## Pressure as a means of setting the volume per atom of Sr4ScNbSe8 (C2/m)

At what pressure does the volume per atom of Sr4ScNbSe8 (C2/m) reach 27.6 Å³, within 0.2 Å³? We answer this with PET-OMAD-S calculations in UPET. Runs are limited to 0, 2, 4 and 6 GPa, and no intermediate settings are available.

We begin at 0 GPa, which gives 28.0 Å³. Physically, pressure lowers the volume per atom. As the value so far is too high, the next run was made with 4 GPa, which yields 26.1 Å³.

The runs at 0 GPa and 4 GPa fall on either side of the target, so we continue at 2 GPa, between them, and find 26.9 Å³. The target of 27.6 Å³ falls between the results obtained for 0 GPa and 2 GPa, two adjacent settings, and both miss it by more than the tolerance. The search therefore ends with 0 GPa as the closest setting, at 28.0 Å³. A straight line through the two results reaches the target near 0.7 GPa.